Here the goal is a band gap of 0.49 eV, to within 0.02 eV, and the candidates are 9 crystals that contain indium. Using vdW-DF-cx in VASP 6.6.1, we calculate them one at a time. The atomic positions and cell shapes come from an earlier relaxation with PBE+D3(BJ).

To guide the search, the mean atomic mass of each candidate is listed below:

| candidate | mean atomic mass (u) |
|---|---|
| In2Cd2O5 (P-3m1) | 59.4 |
| VInTe4 (P-6m2) | 112.7 |
| InS (R3m) | 73.4 |
| In2SeS (P-3m1) | 85.2 |
| In3Se2S (Cm) | 89.1 |
| GaIn3Te2Se2 (Cm) | 103.4 |
| In2S3 (P-3m1) | 65.2 |
| InBi2SbTe4S2 (Pm) | 122.9 |
| InBi2SbS6 (Cm) | 84.7 |

Past results for crystals that contain indium point the way, since a higher mean atomic mass in these crystals has mostly come with a smaller band gap. InBi2SbS6 goes first, and its band gap comes out at 0.79 eV. That is too high, so the next pick has a higher mean atomic mass: VInTe4, at 112.7 u. It gives 0.00 eV. The last two results, joined by a straight line, reach the target at a mean atomic mass of about 95.3 u. Among the remaining crystals, In3Se2S is nearest with 89.1 u, giving 0.42 eV. On a straight line through the last two results, the target falls at a mean atomic mass of about 85.2 u. So we try In2SeS, the closest one left at 85.2 u, and get 0.48 eV. So this is the crystal we set out to find, and it took four runs to get there.